Among 10 crystals that contain yttrium, I want the one whose density of states near the Fermi level comes to 0.24 states/eV per atom within 0.04 states/eV per atom. The density of states near the Fermi level is calculated with LDA in VASP 6.6.1, candidate by candidate.

From earlier calculations I already have the mean nearest-neighbour distance of each candidate:

<table>
<tr><th>candidate</th><th>mean nearest-neighbour distance (Å)</th></tr>
<tr><td>YH2 (fluorite)</td><td>2.2147</td></tr>
<tr><td>DyY (R-3m)</td><td>3.4255</td></tr>
<tr><td>YCd (CsCl type)</td><td>3.1575</td></tr>
<tr><td>YAg (CsCl type)</td><td>3.0682</td></tr>
<tr><td>YAl3 (Cu3Au type)</td><td>2.9625</td></tr>
<tr><td>Y3CuN (Pm-3m)</td><td>2.5131</td></tr>
<tr><td>YGe2 (P6/mmm)</td><td>2.7005</td></tr>
<tr><td>Y5P2N3 (R-3m)</td><td>2.5068</td></tr>
<tr><td>RbYAl8 (C2/m)</td><td>2.7165</td></tr>
<tr><td>YAl2Si2 (P-3m1)</td><td>2.5645</td></tr>
</table>

My choice follows earlier results for crystals that contain yttrium, in which a larger mean nearest-neighbour distance mostly came with a higher density of states near the Fermi level. The first crystal I calculate is YAg, with a density of states near the Fermi level of 0.67 states/eV per atom. Since the value is too high, I pick YAl3, whose mean nearest-neighbour distance is smaller at 2.9625 Å. Result: 0.30 states/eV per atom. Above target, so I go to RbYAl8, with a smaller mean nearest-neighbour distance of 2.7165 Å, and get 0.28 states/eV per atom. This crystal meets the target of 0.24 states/eV per atom, and the search is over.